**Target mean nearest-neighbour distance of Ga2Au (antifluorite): search over thickness of a film with (111) faces**

Calculations with PET-OMAD-S in UPET were used to determine the thickness of a film with (111) faces at which the mean nearest-neighbour distance of Ga2Au (antifluorite) reaches 2.6164 Å, within 0.0007 Å. No settings other than 3.5, 7, 10.5 and 14.1 Å were considered in the calculations.

First, a run at 3.5 Å is performed, giving 2.5621 Å.

The extreme setting used first gave too low a value. Consequently, only the settings on one side were left to be tried, and the run with 10.5 Å followed, yielding 2.6160 Å.

The deviation from the target is within the tolerance. The search was therefore closed.